The maximum zone-centre phonon frequency without LO shift across crystals of four elements: a search for a set value

Among 14 crystals of four elements, one with a maximum zone-centre phonon frequency without LO shift of 779.59 cm⁻¹ to within 20.00 cm⁻¹ is sought. Candidates are calculated one after another, using PET-OMat-S in UPET. Values of mean nearest-neighbour distance for the candidates, as obtained in earlier calculations, are collected below.

```
candidate            mean nearest-neighbour distance (Å)
LiSiBO4 (I-4)                                       1.59
CuAgAuSn (P3m1)                                     2.64
AlIn6Sb5As2 (R3m)                                   2.74
Mg2Pb2SeS3 (P3m1)                                   2.62
SrCaAsI (Pmm2)                                      2.96
Zr2NbVO8 (Cmm2)                                     2.04
MnZnSn2O6 (R3)                                      2.07
TiW2MoSi8 (Cmmm)                                    2.62
Ni4CuAgSn2 (P4/mmm)                                 2.61
ZrHfCu2Si4 (P4mm)                                   2.55
TaSi5Ge3C3 (Pm)                                     2.06
AlGaBAs3 (P3m1)                                     2.29
Ni2PtRu2Si10 (R3m)                                  2.39
AlIn2As2N (Imm2)                                    2.35
```

Among crystals of four elements, a larger mean nearest-neighbour distance has in earlier results mostly gone with a lower maximum zone-centre phonon frequency without LO shift, and the choice is made accordingly.

Starting with AlIn2As2N, the calculated maximum zone-centre phonon frequency without LO shift is 408.25 cm⁻¹.

As the result lies below the target, Zr2NbVO8 is chosen next for its smaller mean nearest-neighbour distance of 2.04 Å. It yields 760.34 cm⁻¹.

With this result the target of 779.59 cm⁻¹ is met within the tolerance, and the search among the crystals ends here.